**Screening of crystals of two elements for a target maximum zone-centre phonon frequency without LO shift**

Among 15 crystals of two elements, a crystal with a maximum zone-centre phonon frequency without LO shift of 787.72 cm⁻¹ ± 30.00 cm⁻¹ is sought. Candidates are calculated one by one with PBE in Quantum ESPRESSO.

The mean nearest-neighbour distance of each candidate, known from earlier calculations, is listed below.

```
candidate,structure,mean nearest-neighbour distance (Å)
RbO,Immm,2.1896
InN,wurtzite,2.1795
ReO3,ReO3 type,1.8852
Al2O3,R3m,1.8860
AlPt3,Cu3Au type,2.7682
WN2,Fd-3m,1.8522
NbV,CsCl type,2.7426
AlCo,CsCl type,2.4679
TaB2,P6/mmm,2.0055
YS,rock salt,2.7652
CaCl2,Pnnm,2.7568
LiBr,NiAs type,2.7523
In2O3,R-3c,2.1562
InHg,R-3m,3.1466
MnSe,rock salt,2.6962
```

In earlier results for crystals of two elements, mean nearest-neighbour distance and maximum zone-centre phonon frequency without LO shift mostly move in opposite directions, with a larger mean nearest-neighbour distance corresponding to a lower maximum zone-centre phonon frequency without LO shift. Candidates are chosen accordingly.

CaCl2 is taken first. Result: 238.53 cm⁻¹.

The result is too low. TaB2, with a smaller mean nearest-neighbour distance of 2.0055 Å, follows and gives 793.14 cm⁻¹.

With a deviation from 787.72 cm⁻¹ inside the tolerance, this crystal is the one sought.